For Zn2GeSnO6 (R3), the goal is a density of 6.32 g/cm³ within 0.01 g/cm³, and the biaxial strain in the (0001) plane that gives it is sought through PBE calculations in GPAW 26.7.0. The available settings were limited to -2, -1, 0, +1 and +2 %.

The search begins at 0 %, with a result of 6.28 g/cm³. It is known that stretching a crystal usually lowers its density. With the current value too low, this points to −2 %, and the result there is 6.43 g/cm³. Drawing a straight line through the last two results puts the target at about −0.5 %. Of the available settings, −1 % is nearest, and it gives 6.35 g/cm³. No available setting reaches the target of 6.32 g/cm³ within the tolerance. It lies between the results for the neighbouring settings −1 % and 0 %, but neither comes close enough. The closest is −1 %, with 6.35 g/cm³, and a straight line between the two results reaches 6.32 g/cm³ at about −0.6 %.